**The biaxial strain in its plane at which GeBi2Te4 (single layer) reaches a target electron affinity**

Target: an electron affinity of 4.559 eV for GeBi2Te4 (single layer), within 0.020 eV, reached by adjusting the biaxial strain in its plane. Method: PBE, in Quantum ESPRESSO 7.5. All calculations start from structures that were relaxed earlier with PBEsol. Calculations are available only at the following settings: 0, +1, +2 and +3 %.

At 0 %, the starting point, the calculation gives 4.140 eV. At the outer end of the range, the first run fell short of the target. This leaves one direction open, and the protocol continues with +2 %. The value obtained there is 4.437 eV.

A straight line through the last two runs reaches the target at about +2.8 %. The nearest available setting is +3 %, which gives 4.572 eV. At +3 %, with 4.572 eV, the target is met, after three runs in total.

The table below lists all runs described above, in the order in which they were carried out.

| strain (%) | electron affinity (eV) |
|---|---|
| 0 | 4.140 |
| 2 | 4.437 |
| 3 | 4.572 |